## Selection of crystals of space group P3m1 with a given maximum zone-centre phonon frequency without LO shift

Which of 11 crystals of space group P3m1 has a maximum zone-centre phonon frequency without LO shift of 357.97 cm⁻¹, within 10.00 cm⁻¹? The maximum zone-centre phonon frequency without LO shift is calculated with PBEsol in the unnamed plane-wave code, one candidate at a time. For each candidate, the volume per atom from earlier calculations is given in the table.

| candidate | volume per atom (Å³) |
|---|---|
| MoSi2C3 | 11.1 |
| TaMoN | 12.7 |
| AlNiRu | 12.6 |
| HfAlCN | 11.0 |
| Al2InP3 | 22.0 |
| TaWMoN3 | 10.2 |
| Ga6Sb3As2P | 25.1 |
| MgCd5Se3S3 | 26.0 |
| ZnCd2S3 | 22.8 |
| Ta2VCN2 | 10.1 |
| Al2GaSbAs2 | 24.8 |

Since earlier results for crystals of space group P3m1 mostly pair a larger volume per atom with a lower maximum zone-centre phonon frequency without LO shift, the candidates are chosen accordingly.

1. A first calculation for HfAlCN gives 660.00 cm⁻¹.
2. The result exceeds the target. The next candidate therefore has a larger volume per atom: Al2GaSbAs2 (24.8 Å³), which gives 364.80 cm⁻¹.

This meets the target: Al2GaSbAs2, at 364.80 cm⁻¹.